Tuning the density of ThCoSn (P-62m) through the share of Sn replaced by Pb

For ThCoSn (P-62m), the goal is a density of 13.0 g/cm³ within 0.1 g/cm³, and PBEsol calculations in the unnamed code are used to find the share of Sn replaced by Pb that achieves it. Because the runs could be performed only at 0, 33.3, 66.7 and 100 %, the search for the wanted value is restricted to these settings.

We begin at 33.3 %, which yields 11.7 g/cm³.

The result lies below the target, and with only one run the direction is unknown, so a second run follows at 100 %, giving 13.0 g/cm³.

This meets the target of 13.0 g/cm³ within the tolerance, and the search stops.